Target: a mean nearest-neighbour distance of 3.094 Å for SrHfBi2Sb2 (Aem2), within 0.002 Å. The setting varied is biaxial strain in the (100) plane, and each run is carried out with PET-MAD-S 1.6 in UPET 0.3.1. Only the settings -1.5, 0, +1.5 and +3 % are available for runs in this workflow.

We start at 0 %, which gives 3.068 Å. Because stretching a crystal usually moves its atoms apart and the current value is too low, the workflow selects +3 % as the next setting. It returns 3.094 Å. With this value inside the tolerance, the workflow finishes.